Finding the biaxial strain in the (0001) plane that gives Ti3Nb3Al2C4 (P-3m1) the wanted mean nearest-neighbour distance

We want the biaxial strain in the (0001) plane that brings the mean nearest-neighbour distance of Ti3Nb3Al2C4 (P-3m1) to 2.2797 Å, allowing 0.0010 Å either way. Calculations with MACE-MPA-0 in MACE settle this. We can only run the calculation at 0, +1, +2 and +3 %.

The first run, at 0 %, gives 2.2698 Å. So far the result is too low. We know that stretching a crystal usually moves its atoms apart, and that points the search toward +1 %. The run with +1 % gave 2.2770 Å.

The direction was right, the distance too short. A run further along at +2 % gives 2.2845 Å. The search ends without a match. Results for +1 % and +2 %, two neighbouring settings, fall on either side of 2.2797 Å, and neither is close enough. The nearest is +1 %, which gave 2.2770 Å. Interpolating linearly between them gives about +1.4 % for the target.